Which of 13 crystals that contain niobium has a Young's modulus of 155.6 GPa, within 10.0 GPa? The Young's modulus is calculated for one candidate at a time with SevenNet-0 in SevenNet. As a starting point, the table below gives the volume per atom of each candidate, taken from earlier calculations.

```
candidate          volume per atom (Å³)
TiNbSi4 (Amm2)                    14.83
KLiNb2Se4 (P-3m1)                 20.88
HfTaNb2O8 (Pmmm)                  12.38
TiNbC2 (P4/mmm)                   10.88
NbAsO4 (Cmmm)                     12.41
ZrNb2Mn8Al (P3m1)                 13.32
NbN (WC type)                     11.09
Ta5NbC6 (C2/m)                    11.30
TiNb2C3 (P-3m1)                   11.04
LaYNb2O8 (C2)                     13.57
TaNbV2O10 (P4)                    14.00
TiNbRuMo (F-43m)                  15.86
TiNbInC (P6_3mc)                  15.64
```

Earlier results for crystals that contain niobium show that those with a larger volume per atom mostly have a lower Young's modulus. This tendency guides the choice among the candidates.

For Ta5NbC6, the first candidate, the Young's modulus comes out as 339.5 GPa.

This is too high, so a crystal with a larger volume per atom comes next: TiNbInC, whose volume per atom is 15.64 Å³. It gives 127.9 GPa.

From the last two results, a linear estimate suggests a volume per atom of about 15.07 Å³. We therefore calculate TiNbSi4, whose volume per atom of 14.83 Å³ is the closest left, and obtain 112.2 GPa.

Against the expected trend, TiNbSi4 moves the result away from the target, which shows that the volume per atom is not all that counts. We continue the search. Since the result is too low, the next candidate should have a smaller volume per atom. We choose TaNbV2O10, with 14.00 Å³, and obtain 105.7 GPa.

The result for TaNbV2O10 moved away from the target, against the rule of thumb, so the volume per atom is not all that counts. The search continues. Since the result is too low, the next candidate should have a smaller volume per atom. We choose NbAsO4, with 12.41 Å³, and obtain 164.8 GPa.

With this result, the crystal sought has been found, after five runs in total.